**Picking a crystal from the crystals of space group Amm2 by its effective hole mass**

I am searching 8 crystals of space group Amm2 for an effective hole mass of 0.480 mₑ, within 0.050 mₑ, calculating one candidate at a time with r2SCAN+rVV10 in the unnamed code.

I collected the minimum direct gap of the candidates from earlier calculations:

| candidate | minimum direct gap (eV) |
|---|---|
| NbPb2BiO6 | 2.1 |
| NbSn2BiO6 | 2.7 |
| TaPb2BiO6 | 2.1 |
| TaAlPb2O6 | 1.9 |
| Ba2NbBiO6 | 0.9 |
| Ca2ZrGeO6 | 4.1 |
| Zr2TiPb3O9 | 3.2 |
| SrNb6O16 | 2.9 |

From what I have seen before for crystals of space group Amm2, the minimum direct gap and the effective hole mass tend to rise together. I pick candidates on that basis.

1. I started with NbSn2BiO6 and got 0.760 mₑ.
2. Too high. I moved to NbPb2BiO6, whose minimum direct gap is smaller (2.1 eV), and got 0.630 mₑ.
3. That is too high, so next is a crystal with a smaller minimum direct gap: TaAlPb2O6, at 1.9 eV. It gives 0.494 mₑ.

Close enough to 0.480 mₑ. This is the one.